### Looking through crystals that contain aluminium to match a required Young's modulus

I wanted to find out which of 13 crystals that contain aluminium had a Young's modulus of 48.16 GPa, within 4.00 GPa. The candidates were calculated one at a time with SevenNet-0 in SevenNet.

From earlier calculations, the mean nearest-neighbour distance of every candidate was already known. These values are listed below.

| candidate | structure | mean nearest-neighbour distance (Å) |
|---|---|---|
| Al3Ga2BAs6 | P31m | 2.3163 |
| Al4SnO8 | C2/m | 1.8375 |
| Mn4AlGaC2 | P-6m2 | 2.1260 |
| Al4Ni2PtRu | R-3m | 2.5332 |
| Ti2Al5CoCuIr | Pm | 2.5328 |
| Al2Co | P-3m1 | 2.4378 |
| AlGaN2O8 | C2 | 1.4524 |
| BaLaAlO4 | I4mm | 2.1448 |
| AlGaTlSb3 | Imm2 | 2.7380 |
| AlGa3S6 | Cm | 2.3253 |
| Al4Ni3Cu | P4/mmm | 2.5055 |
| ScAlInBiO6 | R3 | 2.0365 |
| AlWN2 | P3m1 | 1.9353 |

For crystals that contain aluminium, earlier results had shown that a larger mean nearest-neighbour distance mostly went with a lower Young's modulus. The next candidate was chosen with this in mind.

First, BaLaAlO4 was calculated, giving a Young's modulus of 149.99 GPa.

Because the result was too high, the search turned to a larger mean nearest-neighbour distance. AlGaTlSb3, with a mean nearest-neighbour distance of 2.7380 Å, gave 35.72 GPa.

The last two results, joined by a straight line, pointed to a mean nearest-neighbour distance of about 2.6734 Å. The next candidate was therefore Al4Ni2PtRu, with 2.5332 Å, and it gave 90.80 GPa.

The search was stopped because no untried candidate had a mean nearest-neighbour distance between 2.5332 Å and 2.7380 Å, which was the range where the results and the search rule placed the wanted crystal. The nearest value found was 35.72 GPa, for AlGaTlSb3.